**Share of Zn replaced by Be required for a given lattice parameter b of Mg3Zn3Cd2S8 (Cmm2)**

The share of Zn replaced by Be is sought at which Mg3Zn3Cd2S8 (Cmm2) has a lattice parameter b of 7.931 Å, with a tolerance of 0.020 Å. Calculations with r2SCAN in VASP 6.6.1 decide the question. Calculations are available only at the following settings: 0, 33.3, 66.7 and 100 %.

Run 1: at 33.3 %, result 7.832 Å. The value falls short of the target, and the direction of the dependence is not yet known. A second run at 100 % gives 7.585 Å. The linear estimate based on the last two runs is 7 %. At 0 %, the nearest setting available, the result is 7.924 Å. The deviation from 7.931 Å is within the tolerance. The search is complete after three runs.

A complete record of the runs, in the order carried out, is given below.

```
share replaced (%)  b (Å)
33.3                7.832
100                 7.585
0                   7.924
```